The change in volume per atom of NbN (NiAs type) should come to -2.8 % (tolerance 0.2 %). The pressure is varied, and each setting is calculated with PBE in Quantum ESPRESSO. Calculations are limited to 5, 10, 15 and 20 GPa.

First run at 20 GPa: -5.4 %. First run used the outermost setting, and the value was too low. That leaves settings on one side only. Next: 10 GPa, which gives -2.9 %. That is within the tolerance of the target, so the search stops here.